Calculations with PBEsol, run in the unnamed plane-wave code, are used to find the pressure that gives NaCl (rock salt) a width of the top valence band of 0.65 eV within 0.03 eV. The runs are restricted to the settings -2, -1, 0, 3, 7, 15, 30, 50, 75 and 100 GPa. Intermediate values cannot be computed.

A first run is made at 0 GPa. It gives 0.80 eV. The result exceeds the target. To find which way to go, a further run is made at 7 GPa, which gives 1.08 eV. Drawing a straight line through the last two results places the target at about -3.8 GPa. The run is made at -2 GPa, the nearest setting, and gives 0.67 eV. The result lies within the tolerance of the target value, so the search is complete after three runs.